Crystals that contain aluminium with a chosen formation energy

Which of these 14 crystals that contain aluminium has a formation energy of -0.650 eV/atom, within 0.030 eV/atom? The formation energy is calculated with SCAN+rVV10 in VASP, one candidate at a time.

The table below lists the volume per atom of each candidate, taken from earlier calculations.

| candidate | structure | volume per atom (Å³) |
|---|---|---|
| Al2CO | I-42d | 11.07 |
| AlGaInP3 | P3m1 | 21.85 |
| AlGaPN | Pmc2_1 | 14.98 |
| MgZn2Al3Sb3Te3 | Cm | 29.42 |
| Al3CuAs2Te2 | P-4m2 | 24.66 |
| Al2Ir | antifluorite | 16.36 |
| AlBPN | Pmc2_1 | 10.66 |
| AlGaIn4As6 | P3m1 | 26.20 |
| Al4SbAs2P | P-42m | 23.60 |
| AlGaTlP3 | P3m1 | 22.23 |
| Al2GaInN4 | P3m1 | 11.81 |
| Al2Co | antifluorite | 14.44 |
| Al2InSi3C3N3 | P31m | 10.98 |
| AlGaTe5 | I-4 | 31.57 |

The choice here is guided by earlier results for crystals that contain aluminium, where a larger volume per atom has mostly come with a higher formation energy.

A first calculation for Al2GaInN4 yields a formation energy of -0.985 eV/atom. That is below the target. Next comes AlGaInP3, with a larger volume per atom of 21.85 Å³, and it gives -0.471 eV/atom. Drawing a straight line through the two latest results, the target should lie near a volume per atom of 18.35 Å³. The closest remaining candidate is Al2Ir (16.36 Å³), which yields -0.892 eV/atom. After three runs, the search ends without a match. The results so far and the rule that guided the search point to a volume per atom between 16.36 Å³ and 21.85 Å³, but none of the untried candidates falls in that range. The closest result was that of AlGaInP3, at -0.471 eV/atom.